Searching over the biaxial strain in the (0001) plane for a wanted mean nearest-neighbour distance in In4AsP3 (R3m)

The aim is to find the biaxial strain in the (0001) plane at which In4AsP3 (R3m) has a mean nearest-neighbour distance of 2.570 Å, to within 0.002 Å. The runs use PBE+D3(BJ) in CP2K 2026.2. Only a fixed set of settings can be run here: -2, -1, 0, +1 and +2 %.

A first run at +1 % comes out at 2.576 Å. We are too high at the moment. Since stretching a crystal usually moves its atoms apart, -1 % is the sensible next step. It comes out at 2.563 Å. The last two runs, joined by a straight line, point to about +0.1 %. So the next run is at 0 %, the nearest setting available, and it gives 2.570 Å. This meets the target, and we stop.